Which of 9 crystals that contain molybdenum has a minimum direct gap of 1.587 eV, to within 0.060 eV? We calculate the minimum direct gap with r2SCAN+rVV10 in the unnamed code, one candidate at a time. Earlier calculations give the following values of formation energy for the candidates.

```json
[
  {"candidate": "MoTe2", "structure": "P6_3/mmc", "formation energy (eV/atom)": -0.306},
  {"candidate": "WMo3Se8", "structure": "P-6m2", "formation energy (eV/atom)": -0.721},
  {"candidate": "MoPbO4", "structure": "I4_1/a", "formation energy (eV/atom)": -2.005},
  {"candidate": "WMoTe4", "structure": "P-6m2", "formation energy (eV/atom)": -0.195},
  {"candidate": "ZnMoO4", "structure": "P2/c", "formation energy (eV/atom)": -2.035},
  {"candidate": "ZnMoO4", "structure": "I4_1/a", "formation energy (eV/atom)": -1.945},
  {"candidate": "WMoSe4", "structure": "P-6m2", "formation energy (eV/atom)": -0.685},
  {"candidate": "WMo3Te5S3", "structure": "Cm", "formation energy (eV/atom)": -0.516},
  {"candidate": "W2MoTe6", "structure": "P3m1", "formation energy (eV/atom)": -0.153}
]
```

For crystals that contain molybdenum, earlier results suggest that formation energy and minimum direct gap mostly move in opposite directions. A candidate with a higher formation energy is therefore likely to have a smaller minimum direct gap, and we choose accordingly. The first candidate is WMo3Te5S3, and its minimum direct gap comes out as 0.842 eV. We fall short of the target, so the next candidate is WMo3Se8, with a lower formation energy of −0.721 eV/atom. Its result is 1.374 eV. Too low, then, and so the next candidate should have a lower formation energy. We take ZnMoO4 (I4_1/a) (−1.945 eV/atom) and find 2.175 eV. After three runs, the search ends without a match. Taken together, the results so far and the rule that guided the search place the wanted crystal at a formation energy between −1.945 eV/atom and −0.721 eV/atom, yet none of the untried candidates falls in that range. The closest result was that of WMo3Se8, at 1.374 eV.